**Finding the biaxial strain in the (110) plane that gives SrLaGaO4 (I4mm) the wanted volume per atom**

For SrLaGaO4 (I4mm), I'm looking for the biaxial strain in the (110) plane that gives a volume per atom of 13.677 Å³ ± 0.020 Å³, using PBE+D3 in VASP. The settings we could run are -1.5, -0.75, 0, +0.75 and +1.5 %. Nothing in between was computed.

First run at 0 %: 13.436 Å³.
Stretching a crystal usually gives it more volume. Given that the value is too low, +0.75 % is the sensible next setting, and it gives 13.557 Å³.
A straight line through the last two runs reaches the target at about +1.49 %. The nearest available setting is +1.5 %, which gives 13.681 Å³.
That is within the tolerance, so the search stops here.